## Adjusting biaxial strain in the (0001) plane to reach a set density for Hf2Se3S (P3m1)

This report covers a search for the biaxial strain in the (0001) plane that gives Hf2Se3S (P3m1) a density of 7.189 g/cm³ within 0.020 g/cm³, based on r2SCAN+rVV10 calculations in VASP. The search is confined to -2, -1, 0, +1 and +2 %, since runs are possible at these settings only.

A first run at 0 % gives a value of 7.086 g/cm³.

The result so far is too low, and stretching a crystal usually lowers its density. On that basis the search continues with -1 %, which returns 7.196 g/cm³.

The search ends at -1 %, where the value is 7.196 g/cm³. Two runs were needed.